Screening films with (110) faces by electron affinity

The question is which of 10 films with (110) faces has an electron affinity of 1.1 eV, within 0.1 eV. The electron affinity is calculated for one candidate at a time with HSE06@PBE in GPAW. The crystal structures had been relaxed with PBE before these calculations.

For each candidate, the table below lists the band gap from earlier calculations.

```
candidate      crystal structure                     film  band gap (eV)
InSb(110)                      –  12 Å, Sb at the surface          0.899
CaHF(110)           half-Heusler                    7.7 Å          4.989
Ba3ZnP2S(110)             P4/mmm                   16.5 Å          1.039
HfGeTe4(110)              Cmc2_1                    3.8 Å          2.000
BAs(110)             zinc blende                   20.4 Å          1.074
Y2Si2O7(110)                C2/m                    5.4 Å          5.359
CsKTe3(110)               Cmc2_1                    6.9 Å          1.819
Si3GeC2(110)              C222_1                   13.7 Å          1.174
GaSb(110)                      –  11 Å, Sb at the surface          0.937
KCl(110)               CsCl type                   16.3 Å          5.482
```

Earlier results for films with (110) faces show that those with a larger band gap mostly have a smaller electron affinity. This guides the choice of the next candidate. The calculation for BAs(110), the first candidate, gives 4.3 eV. The result is above the target. I turn to a crystal with a larger band gap, KCl(110) (5.482 eV), which gives 1.1 eV. So this is the crystal that fits the target of 1.1 eV. The search ends after two runs.